Among 11 crystals that contain cadmium, one with a volume per atom of 31.292 Å³ within 0.700 Å³ is sought. Candidates are calculated one after the other with WC using Quantum ESPRESSO. Each candidate is listed below together with its mean atomic mass, which is already known.

```
candidate   structure  mean atomic mass (u)
CdAl2O4        spinel                    33
MgGa4CdO8       F-43m                    39
ZnIn4CdO8       F-43m                    55
MgZn2Cd3O6       P31m                    49
Cd2TeSe          P3m1                   108
CdSiAs2         I-42d                    73
Cd6TeSe3S2       P3m1                    92
MgCd3Cu2O6       P31m                    49
Cd3HgS4         Pm-3m                    83
CdHgS2         P4/mmm                    94
CdHgSeS          P3m1                   106
```

The choice of candidates draws on earlier results for crystals that contain cadmium, which indicate that a higher mean atomic mass mostly goes together with a larger volume per atom. Starting with ZnIn4CdO8, the calculated volume per atom is 13.280 Å³. Since the result falls short of the target, the next candidate is chosen with a higher mean atomic mass. This is CdHgSeS, with a mean atomic mass of 106 u, and its calculation yields 26.836 Å³. The result is below the target, which points to a crystal with a higher mean atomic mass. For Cd2TeSe, with a mean atomic mass of 108 u, the value obtained is 31.308 Å³. As this value is within the tolerance of the target, the search is concluded, and this crystal is the one sought.